# Tuning the minimum direct gap of BN (P6_3/mmc) by pressure

For BN (P6_3/mmc), we look for the pressure that gives a minimum direct gap of 4.842 eV within 0.020 eV, using G0W0@PBE calculations in VASP. The structures come from a prior relaxation with r2SCAN+rVV10. We restrict the calculations to the settings 0, 1.5, 3 and 4.5 GPa, since the setup admits no others.

We start at 0 GPa and obtain 5.127 eV.

The first run uses the outermost setting and returns a value that is too high, so every remaining candidate lies on one side of it. The next run uses 1.5 GPa and gives 4.909 eV.

The direction is right and the step too small. We run next at 3 GPa, which yields 4.854 eV.

The result meets the target of 4.842 eV within the tolerance, so the search stops here.